The task is to pick from 9 films with (110) faces that contain bismuth one whose surface energy is 0.29 J/m², to within 0.02 J/m². I run PBEsol calculations in GPAW 26.7.0 for one candidate after another.

Earlier calculations give the mean nearest-neighbour distance of each candidate, as listed below.

| candidate | crystal structure | film | mean nearest-neighbour distance (Å) |
|---|---|---|---|
| Na3Bi(110) | Fm-3m | 10.7 Å | 3.184 |
| MgCuBi(110) | half-Heusler | 6.7 Å | 2.667 |
| GaBi(110) | zinc blende | 11.2 Å | 2.727 |
| NaBi(110) | P4/mmm | 4.8 Å | 3.197 |
| ScBi(110) | rock salt | 14.7 Å | 2.933 |
| CsNa2Bi(110) | Heusler | 8.6 Å | 3.386 |
| InBi(110) | zinc blende | 7.1 Å | 2.904 |
| TaBiO4(110) | I4_1/amd | 10.5 Å | 1.922 |
| Ca2AuBi(110) | Heusler | 10.6 Å | 3.114 |

Among films with (110) faces that contain bismuth, a larger mean nearest-neighbour distance has mostly gone with a lower surface energy in earlier results, and this guides my choice. My first choice is ScBi(110), which gives 1.04 J/m². To bring the value down I need a larger mean nearest-neighbour distance, so I calculate CsNa2Bi(110) (3.386 Å) and find 0.30 J/m². With this I have found the crystal for the target of 0.29 J/m² after two runs.